## Determination of the biaxial strain in the (11-20) plane that gives ZnS (P6_3mc) a prescribed density

This entry determines the biaxial strain in the (11-20) plane at which ZnS (P6_3mc) attains a density of 4.060 g/cm³, within a tolerance of 0.010 g/cm³. The calculations use MACE-MPA-0 and were run in MACE 0.3.16. The available settings are restricted to -2.4, -1.2, 0, +1.2 and +2.4 %, and no intermediate values can be computed.

The first run, at 0 %, gives 4.001 g/cm³. The next run uses -2.4 % and gives 4.109 g/cm³. This setting was chosen because the value so far was too low, and stretching a crystal usually lowers its density. According to a straight line through the last two points, the target lies at about -1.3 %. Of the available settings, -1.2 % is nearest. It yields 4.056 g/cm³. It agrees with the target of 4.060 g/cm³ within the tolerance, which concludes the search.